The aim of this search is an elastic constant C11 of 87.31 GPa within 20.00 GPa among 13 crystals of space group P-6m2. The elastic constant C11 of each candidate was calculated individually with PET-OMAD-S in UPET.

The table below gives the formation energy of every candidate, taken from earlier calculations.

```
candidate  formation energy (eV/atom)
CuSn4As3                        0.139
AgAu2Sn                         0.000
MgTiIn2N4                      -0.494
Sc2Zn2P2C                      -0.534
TaWMoAs3                       -0.257
ZnCu6Ge                        -0.066
HfTiN2                         -1.857
BaAgAs                         -0.749
Ba2Ag2TeC                       0.027
TaMo2CN2                       -0.742
Sc2TaNbN4                      -1.699
HfTi7S8                        -1.650
Hf2NbMoN4                      -1.346
```

I picked the next candidate using a trend seen in earlier results for crystals of space group P-6m2, where those with a higher formation energy mostly have a lower elastic constant C11. Starting with CuSn4As3, I obtain 60.29 GPa. Since the result falls short of the target, the next candidate has a lower formation energy. I took Ba2Ag2TeC (0.027 eV/atom) and obtained 39.21 GPa. Contrary to expectation, Ba2Ag2TeC ends up further from the target, a reminder that the formation energy is not all that counts. I continued from this point. To raise the result, I turned to TaWMoAs3, which has a lower formation energy of -0.257 eV/atom. Its result is 255.98 GPa. Drawing a straight line through the two most recent results gives a formation energy of roughly -0.036 eV/atom. I therefore calculated ZnCu6Ge (-0.066 eV/atom), the nearest candidate left, and obtained 191.30 GPa. Because this is too high, I picked AgAu2Sn next, with a higher formation energy (0.000 eV/atom). The calculation yields 85.13 GPa. This meets the target: AgAu2Sn has 85.13 GPa, and I stopped after five runs.